### Searching among crystals that contain phosphorus for a given Grüneisen parameter

This section searches 9 crystals that contain phosphorus for a crystal with a Grüneisen parameter of 0.612, to within 0.040. Each candidate in turn is calculated in UPET 0.3.1 with PET-OMAD-S.

Each candidate has a formation energy known from earlier calculations. These values appear in the following table.

\begin{tabular}{lrr}
\hline
candidate & structure & formation energy (eV/atom) \\
\hline
AlGa2SbP2 & I-4m2 & -0.31 \\
B3PN2 & Imm2 & -0.63 \\
Al3GaAs3P & R3m & -0.42 \\
Al2InAsP2 & P3m1 & -0.39 \\
Al2GaP3 & P3m1 & -0.51 \\
LiBeP & P4/nmm & -0.60 \\
Al3AsP2 & P3m1 & -0.52 \\
B4Sb3P & P-43m & 0.24 \\
Al2PN & R-3m & -0.56 \\
\hline
\end{tabular}

In the search that follows, one guide is the trend seen earlier for crystals that contain phosphorus: where the formation energy is higher, the Grüneisen parameter is mostly smaller.

A first calculation, for Al2PN, yields a Grüneisen parameter of 1.986.

This is too high, so a crystal with a higher formation energy comes next: B4Sb3P, with 0.24 eV/atom. It gives 0.638.

Since this falls within the tolerance, the search is complete and this crystal is the answer.